Search over biaxial strain in the (001) plane for a target mean nearest-neighbour distance in Nb3Pt (Pm-3n)

To find the biaxial strain in the (001) plane at which the mean nearest-neighbour distance of Nb3Pt (Pm-3n) comes to 2.6423 Å within 0.0010 Å, we ran r2SCAN calculations in VASP. Only the settings -1, 0, +1 and +2 % were available for the runs.

The first run, at 0 %, gave 2.6603 Å. Because stretching a crystal usually moves its atoms apart and the last result was too high, the next setting followed directly: -1 %. Its run gave 2.6417 Å. It lay within the tolerance, and the search stopped there.